**Screening crystals of space group F222 that contain silicon for a crystal with a given density**

We screen 9 crystals of space group F222 that contain silicon for a density of 7.62 g/cm³, allowing 0.10 g/cm³, with sequential PET-OMat-S calculations in UPET 0.3.1. The table below lists the mean atomic mass, which we know in advance for all candidates.

| candidate | mean atomic mass (u) |
|---|---|
| Ta2Si3Ge | 86.5 |
| HfNiSi2Ge2 | 73.1 |
| HfTaSi4 | 78.6 |
| TiVSi2Ge2 | 50.0 |
| TiMoSi2Ge2 | 57.5 |
| TiMoSi4 | 42.7 |
| ZrTaSi4 | 64.1 |
| NbWSi4 | 64.8 |
| ZrNbSi4 | 49.4 |

In earlier results for crystals of space group F222 that contain silicon, crystals with a higher mean atomic mass mostly show a higher density. The search relies on this trend.

1. ZrNbSi4 comes first, with a calculated density of 5.24 g/cm³.
2. The value falls short of the target. We therefore choose HfNiSi2Ge2, whose mean atomic mass is higher at 73.1 u, and obtain 7.78 g/cm³.
3. The value exceeds the target. We therefore choose NbWSi4, whose mean atomic mass is lower at 64.8 u, and obtain 7.56 g/cm³.

This makes it the crystal sought, and the search stops here.